We look for the share of Sb replaced by Bi that brings the volume per atom of InSb (zinc blende) to 36.58 Å³, with a tolerance of 0.10 Å³, using LDA calculations in CP2K 2026.2. Calculations are possible at 0, 25, 50, 75 and 100 %, but not at any setting in between.

We start at 50 %, which gives 35.14 Å³. The value is too low. A second run, at 25 %, is needed to see which direction helps, and it gives 34.42 Å³. A linear estimate from the last two runs puts the target at about 100 %. The nearest setting we can use is 100 %, giving 36.58 Å³. That is within the tolerance, so the search finishes after three runs.